We search 16 phosphorus-doped crystals for a substitution energy of 4.805 eV within 0.200 eV, running SevenNet-l3i5+D3(BJ) in SevenNet 0.13.0 for one candidate after another. For each candidate, the change in volume per atom is already known from previous calculations:

```
candidate     crystal structure                                                                defect  change in volume (%)
Cu6Hg3As4S12                 R3                                             P-doped, cell of 25 atoms                  0.09
Mo2Se3S                    P3m1                                             P-doped, cell of 36 atoms                  0.14
Sb4Se3SI4                    Pm                                             P-doped, cell of 24 atoms                 −1.39
ZrHfSeS3                   P3m1                                             P-doped, cell of 24 atoms                 −1.11
Ga3InTeSe3                 P3m1  P-doped, −0.75% biaxial strain in the (0001) plane, cell of 32 atoms                 −1.60
CuInS2                    P-4m2                                             P-doped, cell of 32 atoms                  0.09
Hf2Se3S                   P-3m1                                             P-doped, cell of 36 atoms                 −0.26
Cd2TeSe                    P3m1                                             P-doped, cell of 36 atoms                 −1.54
Ga4Te2SeS                  P3m1                                             P-doped, cell of 32 atoms                 −0.15
GaTe                      P-6m2                                             P-doped, cell of 32 atoms                 −2.15
MoS2                   P6_3/mmc  P-doped, +0.75% biaxial strain in the (0001) plane, cell of 24 atoms                 −0.44
MgZnO2                     R-3m                                             P-doped, cell of 32 atoms                  4.89
BaSr2Hf3O9               P4/mmm                                             P-doped, cell of 30 atoms                  4.37
WMoTe2S2                   P3m1                                             P-doped, cell of 24 atoms                 −2.10
BaTiO3                     Amm2                                             P-doped, cell of 30 atoms                  5.61
ZrSnO4                    P-3m1                                             P-doped, cell of 24 atoms                  1.94
```

In earlier results for phosphorus-doped crystals, the substitution energy is mostly higher where the change in volume per atom is larger. The search relies on this within these crystals.

For P-doped Ga4Te2SeS, the first candidate, the calculated substitution energy is 1.212 eV. That is too low, so a crystal with a larger change in volume per atom comes next: P-doped BaSr2Hf3O9, with a change in volume per atom of 4.37 %. It gives 6.891 eV. A straight line through the last two results puts the target at a change in volume per atom of about 2.71 %. Of the remaining candidates, P-doped ZrSnO4 comes nearest (1.94 %) and gives 3.777 eV. Status: no hit. The results collected so far and the search rule narrow the change in volume per atom of the wanted crystal to between 1.94 % and 4.37 %. None of the candidates not yet run lies inside this window. The closest value was 3.777 eV, for P-doped ZrSnO4.